Which of 11 crystals of space group Ama2 has a formation energy of -2.0079 eV/atom, to within 0.0300 eV/atom? The formation energy is obtained candidate by candidate from r2SCAN calculations in GPAW. The candidates and their previously known mean atomic mass are as follows.

| candidate | mean atomic mass (u) |
|---|---|
| Ag2GePbSe4 | 101.43 |
| NbW3 | 161.11 |
| Zn2SiSnAs4 | 72.16 |
| Ga4TeSeS2 | 68.70 |
| Cu2HgSiTe4 | 108.27 |
| MgZnSn2As4 | 78.35 |
| BaMgTe2O7 | 48.08 |
| Ta2NbSb | 144.14 |
| ZnBePb2As4 | 98.56 |
| In2CdS4 | 67.18 |
| MgAg2GeSe4 | 78.57 |

Earlier calculations on crystals of space group Ama2 indicate that mean atomic mass and formation energy mostly rise together: a higher mean atomic mass usually accompanies a higher formation energy. The candidates are chosen accordingly.

The search begins with MgAg2GeSe4, whose formation energy comes out as -0.4232 eV/atom. As the result exceeds the target, the next candidate has a lower mean atomic mass. This is BaMgTe2O7, at 48.08 u, which gives -2.0060 eV/atom. This crystal thus meets the target of -2.0079 eV/atom within the tolerance and ends the search after two runs.